At which strain along [010] under uniaxial stress does the band gap of SiGeO4 (Cmmm) reach 5.26 eV, within 0.02 eV? We answer this with G0W0@LDA calculations in ABINIT 10.8.3. The crystal structures were relaxed beforehand with PBEsol. Only the settings 0, +1, +2 and +3 % are admissible for the calculations.

We start at 0 % and obtain 5.48 eV. The first run used a setting at one end of the available range and gave a value above the target, so only settings on one side remain. The next run, at +2 %, gives 5.27 eV. This lies within the tolerance, and the search ends after two runs.